**Screening crystals of space group P-4m2 that contain oxygen by mean nearest-neighbour distance**

We calculate the mean nearest-neighbour distance of 14 crystals of space group P-4m2 that contain oxygen one after the other with CHGNet 0.3.0 in the chgnet package, until a value lies within 0.0080 Å of 2.1831 Å. The mean atomic mass of each candidate is known in advance:

| candidate | mean atomic mass (u) |
|---|---|
| NbAlO4 | 30.65 |
| YTaO4 | 55.64 |
| TaVO4 | 49.31 |
| LaTaO4 | 63.98 |
| HfSn3O8 | 55.22 |
| ZrHf3O8 | 62.89 |
| ZnCdO2 | 52.45 |
| LaNbO4 | 49.30 |
| Hf3VO8 | 59.53 |
| Li3Ti8O16 | 24.43 |
| HfTiO4 | 48.39 |
| HfSnO4 | 60.20 |
| TiTaO4 | 48.80 |
| ScNbO4 | 33.64 |

For crystals of space group P-4m2 that contain oxygen, earlier results indicate that the mean nearest-neighbour distance is mostly larger where the mean atomic mass is higher. The choice of candidates follows this trend.

For ScNbO4, the first candidate, the mean nearest-neighbour distance comes out at 2.0284 Å.

To bring the value up, Hf3VO8 is chosen for its higher mean atomic mass of 59.53 u. It yields 2.0169 Å.

The result for Hf3VO8 departs from the expected trend, which shows that the mean atomic mass is only a rough guide. The search proceeds. Since the value is below the target, the next candidate has a higher mean atomic mass: ZrHf3O8 at 62.89 u, giving 2.0668 Å.

Below target, so the search moves to LaTaO4, with a higher mean atomic mass (63.98 u), and obtains 2.1807 Å.

This value matches the target of 2.1831 Å within the tolerance, so the search ends with this crystal.